This section traces a search for the strain along [001] under uniaxial stress at which the transverse strain of BaTe (rock salt) equals −0.221 %, within 0.030 %, based on PBE calculations performed in VASP 6.6.1. It should be kept in mind that the calculations were restricted to -2.4, -1.2, +1.2 and +2.4 %.

At −1.2 %, the initial run returns 0.146 %.

The current value is too high, and the physics offers a clear guide here: a crystal that is stretched in one direction usually shrinks across it. Following this, the search turns to +2.4 %, where the value is −0.282 %.

The runs at −1.2 % and +2.4 % enclose the target. A calculation at +1.2 %, between them, gives −0.143 %.

No available setting meets the target of −0.221 % within the tolerance. The results for the neighbouring settings +1.2 % and +2.4 % bracket it, but both miss. Of the two, +2.4 % comes closest, giving −0.282 %, and linear interpolation places the target at roughly +1.9 %.